Among 11 crystals of space group Fmm2, we look for one with a mean nearest-neighbour distance of 2.65 Å, to within 0.01 Å. Candidates are calculated one after another with PBEsol in VASP 6.6.1.

The mean atomic mass is already known for each candidate and is listed below.

```
candidate     mean atomic mass (u)
Cu2HgSnTe4                     120
Mg2Cd2Te3Se                     92
In4TeSeS2                       91
CdCu2SnTe2S2                    85
Cs2SnI3Br3                     112
In8Sb7As                       115
Fe3CoB2                         41
Mg2Zn2Te3Se                     80
Al3NiCu2                        44
Cs2Au2Br3Cl3                   101
Mg2Hg2Te3Se                    114
```

Earlier results for crystals of space group Fmm2 show that those with a higher mean atomic mass mostly have a larger mean nearest-neighbour distance. This guides the choice of the next candidate.

We start with Fe3CoB2. The result is 2.11 Å.

The value is below the target. The next candidate, Cs2Au2Br3Cl3, has a higher mean atomic mass of 101 u and yields 2.66 Å.

The result is within the tolerance, so this is the crystal that was looked for.